This search looks for the share of Cd replaced by Zn at which the bulk modulus of CdO (rock salt) hits 167.06 GPa to within 3.00 GPa, using optB88-vdW as implemented in SIESTA. Only 0, 25, 50, 75 and 100 % are available as settings for a run.

The first run, at 100 %, gives 205.21 GPa.

Because the first run already used an extreme setting and its value was too high, the search can only move in one direction. We tried 50 % next, which gives 155.67 GPa.

The target lies between the results at 50 % and 100 %, so the next run is at 75 %, between the two. It gives 168.51 GPa.

The result lies within the tolerance, and we stop the search at this point.